To determine which of 11 sheets that contain sulfur has an electron affinity of 4.088 eV (tolerance 0.080 eV), successive r2SCAN calculations were performed in VASP 6.6.1, one candidate at a time. The geometries were taken from earlier relaxations performed with rev-vdW-DF2. Values of band gap for each candidate, taken from earlier calculations, are listed below.

```
candidate,form,band gap (eV)
WS2,5 layers,1.23
ZrSeS,4 layers,0.87
Sn2SeS,single layer,1.46
GeS,single layer,1.93
Sc2Ge2S5,single layer,1.21
MoS2,3 layers,1.23
CrPS4,2 layers,1.20
Ge2SeS,2 layers,1.46
GeSnS3,single layer,2.12
CdSnP2S6,2 layers,1.90
CrSBr,2 layers,0.91
```

In previous work on sheets that contain sulfur, crystals with a larger band gap were found for the most part to have a smaller electron affinity. This observation informed the order in which candidates were examined.

1. The first candidate, Sn2SeS, gave an electron affinity of 3.165 eV.
2. To raise the value, a candidate with a smaller band gap was selected. CrSBr, with 0.91 eV, gave 5.487 eV.
3. The result lies above the target. The next candidate, WS2, has a larger band gap (1.23 eV) and gave 4.099 eV.

As the value lies within the tolerance, this is the crystal sought, found after three runs.